Which strain along [11-20] under uniaxial stress brings the volume per atom of Zr3HfWC5 (R3m) to 11.95 Å³, within 0.02 Å³, was established by successive PBEsol calculations with VASP 6.6.1. Only the settings -3, -1.5, 0, +1.5 and +3 % can be examined, as the runs are restricted to these values.

The search begins at 0 %, where the value is 12.04 Å³.

Because stretching a crystal usually gives it more volume, a result that is too high points to the side of the range where −1.5 % lies, and the run at that setting gave 11.94 Å³.

This is close enough to the target of 11.95 Å³, and the search ended after two runs.

An interpolation between the calculated points places an exact value of 11.95 Å³ near −1.35 %.